**Matching a target maximum zone-centre phonon frequency without LO shift within crystals of the NiAs type**

Which of 9 crystals of the NiAs type has a maximum zone-centre phonon frequency without LO shift of 268 cm⁻¹, within 6 cm⁻¹? You calculate the maximum zone-centre phonon frequency without LO shift for one candidate at a time with PBE in VASP. The table below lists the mean nearest-neighbour distance of each candidate, taken from earlier calculations.

```
candidate  mean nearest-neighbour distance (Å)
RhSn                                     2.702
SiGe                                     2.641
SnSe                                     3.054
BeS                                      2.313
PtBi                                     2.849
ZrSe                                     2.760
NiAs                                     2.455
NiP                                      2.335
CoTe                                     2.617
```

Earlier results for crystals of the NiAs type show that a larger mean nearest-neighbour distance mostly goes with a lower maximum zone-centre phonon frequency without LO shift. We use this to choose the next candidate.

First you compute CoTe and get 221 cm⁻¹.

The result lies below the target. You move to a smaller mean nearest-neighbour distance and pick NiAs (2.455 Å), which yields 272 cm⁻¹.

The value is close enough to 268 cm⁻¹, so this crystal is the answer.